# Search among crystals that contain oxygen for a given band gap

The aim is to find which of 11 crystals that contain oxygen has a band gap of 5.84 eV, within 0.10 eV. The band gap is calculated for one candidate at a time with HSE06@PBE in GPAW. The calculations use geometries relaxed earlier with PBEsol. For each candidate, the mean atomic mass is available in advance:

```
candidate      structure  mean atomic mass (u)
Li4H8BrCl3O4          Pm                    14
Ba2ZrHfO6          Fm-3m                    64
Na2PbO2       P2_12_12_1                    57
BiSbO4              Cmmm                    66
K2H4BrCl5O2           P1                    27
Mg3Be2O5            Imm2                    17
AlIn3O6              R32                    47
Si2SnS3O3             P1                    35
Ca2TaGaO6           I4/m                    43
ZrGePbO6              P2                    52
Si3TeO8               C2                    28
```

The candidates are crystals that contain oxygen. For such crystals that contain oxygen, earlier results link a higher mean atomic mass with a smaller band gap in most cases. The choice relies on this link.

The first candidate is Li4H8BrCl3O4, with a band gap of 6.51 eV. Since the value is above the target, a crystal with a higher mean atomic mass is chosen next. This is K2H4BrCl5O2 (27 u), which gives 3.77 eV. On a linear estimate, the target corresponds to a mean atomic mass of about 17 u. Among the candidates not yet tried, Mg3Be2O5 is closest with 17 u. Its result is 5.82 eV. The value falls inside the tolerance. This is the crystal the search was for.